### How the share of P replaced by As can bring GaInP2 (Pmc2_1) to a wanted lattice parameter a

Using CP2K 2026.2 with PBE+D3, runs at several settings were made to find the share of P replaced by As at which the lattice parameter a of GaInP2 (Pmc2_1) is 4.1402 Å, within 0.0080 Å. Only the settings 0, 25, 50, 75 and 100 % were available for the runs.

At 0 %, the first calculation gives 4.0099 Å.

A value below the target was obtained in the first run, which used a setting at one end of the range. The search is therefore continued on the one remaining side, with 25 %. The result is 4.0573 Å.

A linear estimate from the last two runs puts the target near 69 %, so I chose the nearest available setting, 75 %, where the result is 4.1419 Å.

With 4.1419 Å at 75 %, the target of 4.1402 Å is met, and the search was completed in three runs.